The question is at what biaxial strain in the (001) plane the density of Sc2ZnO4 (spinel) reaches 4.38 g/cm³, to within 0.01 g/cm³. It is answered by calculations with PET-OMAD-S in UPET. For reference, the available settings are -2, -1, 0, +1 and +2 %, and no others.

The first run, at 0 %, gives 4.43 g/cm³.

Because stretching a crystal usually lowers its density, and the current value is too high, +1 % is the setting to try next. It gives 4.38 g/cm³.

That is near enough to 4.38 g/cm³. Search finished after two runs.